The shear modulus of TaC (rock salt) as a function of pressure

We searched for the pressure that brought the shear modulus of TaC (rock salt) to 235.4 GPa, to within 0.7 GPa, using PBEsol calculations in Quantum ESPRESSO 7.5. Only a fixed set of settings was available for the simulations: 0, 2, 4, 6 and 8 GPa.

The first run, at 6 GPa, gave 238.9 GPa. That was too high, and a single run could not show which way to go, so a second run followed at 2 GPa. It gave 232.1 GPa. Fitting a straight line to the last two runs gave an estimate of about 3.9 GPa. The closest available setting was 4 GPa, and it yielded 235.6 GPa. That was close enough to 235.4 GPa, and the search ended after three runs.